Finding a suitable minimum optical phonon frequency among crystals with the fluorite structure

Which of 8 crystals with the fluorite structure has a minimum optical phonon frequency of 179 cm⁻¹, within 7 cm⁻¹? The minimum optical phonon frequency was calculated for one candidate at a time with LDA in CP2K 2026.2. The table below lists the mean atomic mass of each candidate, which is already known.

\begin{tabular}{lr}
\hline
candidate & mean atomic mass (u) \\
\hline
GePb2 & 162 \\
NiSi2 & 38 \\
CoSi2 & 38 \\
TiH2 & 17 \\
CoGe2 & 68 \\
NiGe2 & 68 \\
LaN2 & 56 \\
CuN2 & 31 \\
\hline
\end{tabular}

For crystals with the fluorite structure, earlier results indicate that the minimum optical phonon frequency is mostly lower where the mean atomic mass is higher. The choice of candidates follows this tendency.

1. The first candidate is CoSi2, whose minimum optical phonon frequency comes out as 342 cm⁻¹.
2. The value lies above the target. LaN2, whose mean atomic mass is higher at 56 u, is therefore calculated next and gives 235 cm⁻¹.
3. To lower the result, a candidate with a higher mean atomic mass is needed. CoGe2, at 68 u, gives 181 cm⁻¹.

Since the value is within the tolerance, this crystal is identified as the one sought, and no further candidates need to be examined.